**Thickness of a film with (0001) faces and the surface energy of GeO2 (P3_221)**

For GeO2 (P3_221), the thickness of a film with (0001) faces is varied until the surface energy reaches 0.848 J/m², within 0.060 J/m². Each value comes from PBEsol in GPAW. Runs are only possible at the settings 5.7, 7.6, 9.5 and 11.4 Å.

We start at 9.5 Å and obtain 0.669 J/m². That is too low, and one run does not show which way to go, so a second run is made at 5.7 Å. It gives 1.775 J/m². The target lies between the results at 5.7 Å and 9.5 Å, so the next run is at 7.6 Å. It gives 0.809 J/m². With this result inside the tolerance, the search is complete.

The runs discussed on this page are summarised in the table below, in the order they were made.

| thickness (Å) | surface energy (J/m²) |
|---|---|
| 9.5 | 0.669 |
| 5.7 | 1.775 |
| 7.6 | 0.809 |